Finding the biaxial strain in the (001) plane that gives Sr2RuS2O2 (Imm2) the right mean nearest-neighbour distance

The question is which biaxial strain in the (001) plane gives Sr2RuS2O2 (Imm2) a mean nearest-neighbour distance of 2.2743 Å, within a tolerance of 0.0007 Å. Each step is a calculation with PBEsol, carried out in VASP. Because runs can only be performed at -1, 0, +1 and +2 %, the question comes down to choosing among these settings.

The first run, at 0 %, gives 2.2790 Å.

So far the result is too high. Physics offers a guide here: stretching a crystal usually moves its atoms apart. Following that hint, the next run uses -1 % and yields 2.2745 Å. This result is close enough to the target of 2.2743 Å, and the search stops.